To find which of 8 crystals that contain arsenic reaches an effective hole mass of 0.82 mₑ within 0.04 mₑ, calculations with GLLB-SC in GPAW are made candidate by candidate. All structures had first been relaxed with PBE+D3(BJ).

Listed below is the minimum direct gap of each candidate, taken from earlier calculations.

```json
[
  {"candidate": "HfAsI (P3m1)", "minimum direct gap (eV)": 2.56},
  {"candidate": "As2S3 (P-1)", "minimum direct gap (eV)": 2.91},
  {"candidate": "SrPbAsBr (Pmm2)", "minimum direct gap (eV)": 2.01},
  {"candidate": "As2Te2S (R3m)", "minimum direct gap (eV)": 0.46},
  {"candidate": "As4P3Br3 (Cm)", "minimum direct gap (eV)": 0.86},
  {"candidate": "BiAsTeSe2 (R3m)", "minimum direct gap (eV)": 0.85},
  {"candidate": "Zn2AsBr (P2)", "minimum direct gap (eV)": 1.03},
  {"candidate": "SrPbAsI (Pmm2)", "minimum direct gap (eV)": 1.92}
]
```

Since earlier results for crystals that contain arsenic show a larger minimum direct gap mostly going with a larger effective hole mass, the candidates are chosen accordingly. To begin with, As2Te2S is calculated and yields 0.05 mₑ. That is too low, so a crystal with a larger minimum direct gap comes next: Zn2AsBr, whose minimum direct gap is 1.03 eV. It gives 0.30 mₑ. Taking a straight line through the last two results, a minimum direct gap of about 2.22 eV should meet the target. This makes SrPbAsBr, at 2.01 eV, the next choice, and it gives 0.95 mₑ. On a straight line through the two latest results, the target lies near a minimum direct gap of 1.81 eV. Among the remaining candidates, SrPbAsI (1.92 eV) is closest and yields 0.83 mₑ. The crystal thus meets the target within the tolerance, and the search ended.